# Searching crystals that contain yttrium for a crystal with a given volume per atom

We calculate the volume per atom of 14 crystals that contain yttrium one by one with MACE-MPA-0+D3(BJ) in MACE until one reaches 12.53 Å³ within 0.10 Å³. Below, we list the mean atomic mass of each candidate, available before the search.

| candidate | structure | mean atomic mass (u) |
|---|---|---|
| Y3GaO6 | Cmc2_1 | 43.2 |
| LuYAl2O6 | Imm2 | 41.4 |
| YScIn2N4 | C2/m | 52.4 |
| Y2TaSbO8 | P2 | 50.7 |
| Y2InN3 | C2/m | 55.8 |
| KYSn2O6 | I-42m | 46.1 |
| YAl3N4 | I4/mmm | 28.2 |
| YBiTe3 | R3m | 136.1 |
| Y3Sc2GaN6 | P2/m | 42.5 |
| YScInN3 | P-3m1 | 48.5 |
| Y2AlGa2InN6 | P1 | 45.3 |
| YScNb2O8 | P2 | 37.3 |
| YScAl2O6 | P-3m1 | 28.4 |
| YAl2InO6 | Cm | 35.4 |

For crystals that contain yttrium, earlier results show that the volume per atom mostly rises with the mean atomic mass, with a higher mean atomic mass giving a larger volume per atom. This steers the search.

The first candidate is Y2InN3, and its volume per atom comes out at 13.81 Å³. We are above the target and move to a lower mean atomic mass: Y2TaSbO8, at 50.7 u, yields 12.63 Å³. This is the crystal in question, and the search ends after two runs.